# Selecting from crystals that contain manganese by Fermi velocity

Among 11 crystals that contain manganese, we look for a Fermi velocity of 2.590 ×10⁵ m/s, allowing a tolerance of 0.100 ×10⁵ m/s. The Fermi velocity is computed with PBE in VASP 6.6.1, one candidate at a time. The table below lists the mean nearest-neighbour distance of the candidates, as obtained in earlier calculations.

| candidate | mean nearest-neighbour distance (Å) |
|---|---|
| MnCrBi2 (P-3m1) | 2.8734 |
| MnFe3 (P2/m) | 2.4253 |
| Mn2PbSb (P-6m2) | 2.7776 |
| MnCo2Pd (P4mm) | 2.5174 |
| MnAu2 (I4/mmm) | 2.7837 |
| MnCoB2 (Amm2) | 1.9715 |
| MnNiPdGe (F-43m) | 2.6142 |
| Mn3Al (I4/mmm) | 2.5763 |
| Mn2CdSb (P-6m2) | 2.7505 |
| MnInNi2 (Heusler) | 2.6249 |
| MnCoPdPt (P4mm) | 2.5490 |

For crystals that contain manganese, earlier results indicate that the Fermi velocity is mostly higher when the mean nearest-neighbour distance is larger. The search makes use of this.

1. For Mn2CdSb, the first candidate, the Fermi velocity comes out as 3.279 ×10⁵ m/s.
2. The result lies above the target. Moving to a smaller mean nearest-neighbour distance, we calculate MnInNi2 (mean nearest-neighbour distance 2.6249 Å) and find 4.663 ×10⁵ m/s.
3. Contrary to the rule of thumb, MnInNi2 takes the result further from the target. The mean nearest-neighbour distance evidently does not decide alone, and we continue. Since the result is too high, the next candidate should have a smaller mean nearest-neighbour distance. We choose MnFe3, with 2.4253 Å, and obtain 2.648 ×10⁵ m/s.

The search thus ends with this crystal, which meets the target within the tolerance.